The aim is to find the biaxial strain in the plane normal to [001] at which PbI2 (CdI2 type) has a pressure of 0.97 GPa, to within 0.01 GPa. The runs use PBE+D3(BJ) in the unnamed code. We can only run the calculations at -4.79, -4.7, -4.4 and -0.34 %.

First setting: -4.4 %. Result: 0.90 GPa.

The value so far is too low. Since stretching a crystal lowers the pressure in it, we move to -4.7 %, which gives 0.97 GPa.

The result matches the target within the tolerance, so we stop here.